## Search over biaxial strain in the (001) plane for a target band gap of Al3SbP2 (I-4m2)

At which biaxial strain in the (001) plane does the band gap of Al3SbP2 (I-4m2) come to 1.09 eV, within 0.01 eV? Runs with PBE+D3 in CP2K 2026.2 were made to find out. Runs were possible only at the following settings: -0.8, 0, +0.8 and +1.6 %.

At -0.8 %, the first run gave 0.96 eV.

After the first run at an extreme setting gave a value that was too low, the search was limited to settings on one side. The result for 0 % was 1.09 eV. That met the target of 1.09 eV within the tolerance, so the search stopped.